Among 11 crystals of space group Im-3m, we look for a degree of spin polarisation near the Fermi level of 26.1 %, to within 2.0 %, running PBEsol in GPAW for one candidate after another.

From earlier calculations, each candidate has a known mean nearest-neighbour distance:

\begin{tabular}{lr}
\hline
candidate & mean nearest-neighbour distance (Å) \\
\hline
Ti3Ru5 & 2.6326 \\
Co7Ru & 2.4412 \\
Ti3Co5 & 2.4925 \\
Ni7Ru & 2.4236 \\
Fe7W & 2.4686 \\
Ti3AlCo4 & 2.5239 \\
Al5Co3 & 2.5158 \\
Co3Cu5 & 2.4318 \\
FeMo7 & 2.6813 \\
Fe7Ru & 2.4652 \\
Ti3Fe5 & 2.5010 \\
\hline
\end{tabular}

For crystals of space group Im-3m, a larger mean nearest-neighbour distance has mostly gone with a lower degree of spin polarisation near the Fermi level in earlier results. The choice is guided by that. Starting with FeMo7 gives 14.4 %. Below target, so the search moves to a smaller mean nearest-neighbour distance: Ti3Ru5 at 2.6326 Å gives 15.3 %. With the value too low, Ti3AlCo4 is tried next for its smaller mean nearest-neighbour distance of 2.5239 Å. Result: 25.9 %. With a result matching 26.1 %, this crystal is the one looked for. It took three runs.